## Identifying a crystal with a prescribed Young's modulus among crystals of space group C2/m

The aim is to identify which of 10 crystals of space group C2/m has a Young's modulus of 303.9 GPa, to within 10.0 GPa. The Young's modulus is calculated with MACE-MPA-0 in MACE 0.3.16, one candidate at a time. Values of the volume per atom, obtained in earlier calculations, are available for all candidates and are given below.

| candidate | volume per atom (Å³) |
|---|---|
| SnPb5Te6 | 34.97 |
| TiW4 | 16.05 |
| HfCu2Se3 | 21.55 |
| Ge3Sn2Te5 | 29.21 |
| TaMo5N6 | 10.16 |
| Co3Pt2Si10 | 14.28 |
| SrEuGa8 | 21.34 |
| CoCu2Ag | 13.37 |
| Ti3Cr2N5 | 9.01 |
| Ta2NbAlCo8 | 12.41 |

Earlier results for crystals of space group C2/m show that those with a larger volume per atom mostly have a lower Young's modulus. This tendency guides the choice of candidates here. The calculation for Ge3Sn2Te5, taken first, gives 63.9 GPa. This value is too low, so a crystal with a smaller volume per atom is considered next: TiW4, whose volume per atom is 16.05 Å³. It gives 310.4 GPa. This crystal is therefore the one that was sought, and the search ends after two runs.